**Tuning the mean nearest-neighbour distance of Ta3NbO10 (Pmm2) by biaxial strain in the (100) plane**

This search looks for the biaxial strain in the (100) plane at which the mean nearest-neighbour distance of Ta3NbO10 (Pmm2) hits 1.933 Å to within 0.001 Å, using PBEsol as implemented in SIESTA 5.4.2. Calculations can be done at -1, 0, +1 and +2 %, and at no other setting.

A first calculation at 0 % yields 1.928 Å.

Our last value was too low, and since stretching a crystal usually moves its atoms apart, we know where to look next. The run at +1 % gives 1.930 Å.

Drawing a straight line through the last two points puts the target near +2.5 %. So we go to +2 %, which gives 1.933 Å.

This is close enough to the target of 1.933 Å, and the search stops after three runs.